The target is a maximum zone-centre phonon frequency without LO shift of 721.9 cm⁻¹ for PbTiO3 (P4mm), with a tolerance of 4.0 cm⁻¹. The setting varied is biaxial strain in the (001) plane. Each run is a PBEsol calculation in Quantum ESPRESSO. Calculations can be run at -3.6, -2.4, -1.2 and 0 % and at no other settings.

Starting at -3.6 % gives a value of 733.8 cm⁻¹.
The first run sat at the edge of the available settings. It came out too high. Settings on only one side are left to try. The run with -2.4 % gives 721.2 cm⁻¹.
The search ends here, after two runs. The result is within the tolerance.
Interpolating between runs gives about -2.47 % for exactly 721.9 cm⁻¹.